## Matching a wanted work function within films with (001) faces that contain silicon

There are 14 candidates, all films with (001) faces that contain silicon. The goal is a work function of 3.461 eV, with a tolerance of 0.050 eV. Calculations use PBE in Quantum ESPRESSO 7.5, one crystal at a time.

The mean nearest-neighbour distance of every candidate is known from earlier calculations. It is listed below.

```
candidate       crystal structure                     film  mean nearest-neighbour distance (Å)
Co3NiSi4(001)                P2_1                    8.9 Å                               2.3142
MoSi2(001)                 I4/mmm                    7.9 Å                               2.5374
HfTaWSi6(001)                   –  13 Å, Hf at the surface                               2.5759
SrPtSi(001)                 P2_13                    9.8 Å                               2.5901
Pd2SiGe(001)               P2_1/m                   12.6 Å                               2.4652
MnSi(001)                   P2_13                    9.1 Å                               2.3332
NbW2Si6(001)                 C2/m                    9.0 Å                               2.5369
HfPdSi(001)                  Pnma                   15.2 Å                               2.5804
WSiGe(001)                   Cmcm                   11.6 Å                               2.5715
Ru2SiGe(001)                 P2_1                    4.8 Å                               2.4479
HfMoSi(001)                  Pnma                    8.2 Å                               2.5824
ZrSi2(001)                   Cmcm                    3.7 Å                               2.4908
Ta3Si4Ge2(001)                 C2                   13.3 Å                               2.6023
CaSi(001)                    Cmcm                    7.8 Å                               2.7461
```

Earlier results cover films with (001) faces that contain silicon. In these, the work function is mostly smaller where the mean nearest-neighbour distance is larger. The search uses this as a guide.

1. The first candidate is WSiGe(001). Its work function comes out at 4.373 eV.
2. The result is too high. Next is CaSi(001), with a larger mean nearest-neighbour distance (2.7461 Å). It gives 3.429 eV.

This crystal meets the target of 3.461 eV. The search stops.